Among 10 crystals of three elements, one with a transverse speed of sound of 2.782 km/s to within 0.100 km/s is sought. Each candidate in turn is calculated with PBEsol in Quantum ESPRESSO.

Previous calculations provide the volume per atom for all candidates.

```
candidate,structure,volume per atom (Å³)
Y2ScN3,Immm,13.28
LaRu3B2,P6/mmm,13.30
B3P2N,Imm2,9.51
B3AsP2,Pmm2,12.22
ZnBeS2,R3m,16.65
Al2AsP,R3m,21.60
Ti2AlRu,P4/mmm,14.78
KBiS2,R-3m,26.59
Ti2CN4,P-3m1,10.33
Sr2NCl,R-3m,22.34
```

For crystals of three elements, previous results indicate that the transverse speed of sound is mostly lower where the volume per atom is larger. The search uses this to select candidates.

For Ti2AlRu, the first candidate, the calculated transverse speed of sound is 2.894 km/s.

Since the value is too high, ZnBeS2 is chosen next for its larger volume per atom of 16.65 Å³. It yields 3.611 km/s.

Against the rule of thumb, ZnBeS2 moved the value away from the target. The volume per atom alone does not decide the result, and the search continues. To bring the value down, a crystal with a larger volume per atom is needed. Al2AsP, with 21.60 Å³, gives 3.731 km/s.

The rule of thumb fails for Al2AsP, whose result lies further from the target. Other things besides the volume per atom matter, and the search continues. To bring the value down, a crystal with a larger volume per atom is needed. KBiS2, with 26.59 Å³, gives 2.244 km/s.

Too low a result calls for a smaller volume per atom. The choice falls on Sr2NCl, whose volume per atom is 22.34 Å³, and it gives 2.773 km/s.

The value matches 2.782 km/s within the tolerance, so this is the crystal sought.